Finding the biaxial strain in the (0001) plane at which LaYAl2O6 (R32) reaches a target mean nearest-neighbour distance

In this exercise, we look for the biaxial strain in the (0001) plane at which LaYAl2O6 (R32) has a mean nearest-neighbour distance of 1.9956 Å, to within 0.0030 Å. The calculations use PBEsol in ABINIT. Keep in mind that runs exist for -2.4, -1.2, 0, +1.2 and +2.4 % only.

At 0 %, the first calculation gives 1.9811 Å. So far the value is too low. Since stretching a crystal usually moves its atoms apart, the next run uses +1.2 %, which gives 1.9952 Å. That meets the target of 1.9956 Å within the tolerance, and the search ends.